This memo tracks a search: for Al5GaP6 (P31m), what biaxial strain in the (0001) plane brings the mean nearest-neighbour distance to 2.359 Å within 0.002 Å? Each run uses PBE in the unnamed code. We can run the calculations at -1.6, -0.8, 0, +0.8 and +1.6 % and at no other settings.

Starting point: 0 %, which gives 2.382 Å. So far the result is too high. We know that stretching a crystal usually moves its atoms apart, so that points to -0.8 % as the next setting. It gives 2.370 Å. From the last two runs, a linear estimate lands at about -1.53 %. The closest setting we can use is -1.6 %. Result: 2.358 Å. The search ends here, since this is within the tolerance. Total: three runs.